**Matching a wanted density among crystals of space group P6_3/mmc**

We look among 9 crystals of space group P6_3/mmc for a density of 6.6 g/cm³, within 0.2 g/cm³. The density is computed for a single candidate at a time, using SevenNet-0 in SevenNet 0.13.0.

Here are the candidates with their mean atomic mass, which is already known.

\begin{tabular}{lr}
\hline
candidate & mean atomic mass (u) \\
\hline
AlAuS2 & 72 \\
TiHI & 59 \\
AlAuSe2 & 95 \\
GaCu3 & 65 \\
AgC & 60 \\
AlAuO2 & 64 \\
LaCuSn & 107 \\
Na2S & 26 \\
YVO3 & 38 \\
\hline
\end{tabular}

The choice follows a trend seen in earlier results for crystals of space group P6_3/mmc. In these crystals, the density mostly rises with the mean atomic mass. A higher mean atomic mass usually means a higher density. The first candidate is YVO3. Its density comes out at 4.7 g/cm³. That is too low. So the next crystal should have a higher mean atomic mass. We pick TiHI, with 59 u. It gives 4.1 g/cm³. TiHI breaks the rule of thumb. Its result is further from the target. Other things besides the mean atomic mass matter. The search continues. To bring the value up, we need a higher mean atomic mass. AlAuSe2 has 95 u and gives 6.6 g/cm³. The result is within the tolerance of the target value. This crystal is the answer.